Which of 11 crystals that contain titanium reaches a formation energy of -0.6358 eV/atom, within 0.0600 eV/atom? To answer this, I computed the formation energy of one candidate at a time with PET-OMat-S in UPET. Earlier calculations provide the mean nearest-neighbour distance for each of the candidates. These values are collected in the table below.

| candidate | mean nearest-neighbour distance (Å) |
|---|---|
| HfTi2CrN4 (Cmmm) | 2.1257 |
| Ti4Co4NiRu (P4/mmm) | 2.5396 |
| Zr2Ti2VN5 (Imm2) | 2.1565 |
| Zr2Ti2VN5 (Immm) | 2.1641 |
| Ti2SnB (P6_3/mmc) | 2.4122 |
| TiAlAg (P6_3/mmc) | 2.6884 |
| Hf3Ti (Imm2) | 3.0413 |
| TiCoAs (half-Heusler) | 2.4285 |
| Ti5Ge3 (P6_3/mcm) | 2.5952 |
| ZrTiMo2N4 (Pmm2) | 2.1594 |
| TiTa4NbC6 (P3m1) | 2.2212 |

Earlier results for crystals that contain titanium show that those with a larger mean nearest-neighbour distance mostly have a higher formation energy. I used this trend to guide the choice of candidates.

The search opened with Ti4Co4NiRu, which yielded -0.3819 eV/atom.

With the result too high, I selected Ti2SnB, which has a smaller mean nearest-neighbour distance of 2.4122 Å. It yielded -0.5152 eV/atom.

Drawing a straight line through the two most recent points, I expect the target at a mean nearest-neighbour distance of roughly 2.2969 Å. I therefore calculated TiTa4NbC6, whose mean nearest-neighbour distance of 2.2212 Å is the closest left, and obtained -0.6764 eV/atom.

This agrees with -0.6358 eV/atom within the tolerance, so no further candidates needed to be examined.